# GaN (wurtzite): maximum zone-centre phonon frequency without LO shift as controlled by pressure

The question addressed here is what pressure gives GaN (wurtzite) a maximum zone-centre phonon frequency without LO shift of 694 cm⁻¹, to within 3 cm⁻¹. Each step is a calculation with PET-OMAD-S, carried out in UPET 0.3.1. The available settings are limited to 0, 4, 8 and 12 GPa.

Run 1 is at 0 GPa and gives 674 cm⁻¹. An undershoot at the very first run, which used the outermost setting, leaves a single direction open. Moving one step in that direction, to 8 GPa, gives 712 cm⁻¹. On a straight-line estimate the target falls at about 4.2 GPa, so the next run is at the nearest setting, 4 GPa. It gives 693 cm⁻¹. As this is close enough to the target of 694 cm⁻¹, no further runs were needed.